We want to find the biaxial strain in the (100) plane at which SnSiO4 (Pmn2_1) has a minimum direct gap of 1.655 eV, within 0.020 eV. The runs are done with LDA, using SIESTA. The calculations are limited to a fixed set of settings, namely -0.75, 0, +0.75 and +1.5 %, and no values in between are available.

A first run at 0 % yields 1.879 eV.
The result lies above the target, and one run alone does not tell us the direction. At +1.5 % we get 1.646 eV.
With this the target of 1.655 eV is reached within the tolerance, and the search ends after two runs.